## What biaxial strain in the (0001) plane gives GaSe (R3m) the minimum direct gap we want?

The aim is to find the biaxial strain in the (0001) plane that gives GaSe (R3m) a minimum direct gap of 2.873 eV, within 0.080 eV. This is worked out with a series of calculations using TASK in GPAW 26.7.0. For the geometry, an earlier relaxation with PBE+D3(BJ) was used. Runs are possible at -3, -1.5, 0, +1.5 and +3 %, and at no other settings.

To begin with, a run at 0 % gives 2.068 eV. The value is below the target, and it is not yet clear which way the setting should change. At -1.5 % the result is 2.487 eV. On a straight line through the last two points, the target sits at about -2.9 %. The closest setting available is -3 %, with a result of 2.915 eV. That does it. At -3 %, the result of 2.915 eV meets the target of 2.873 eV, after three runs.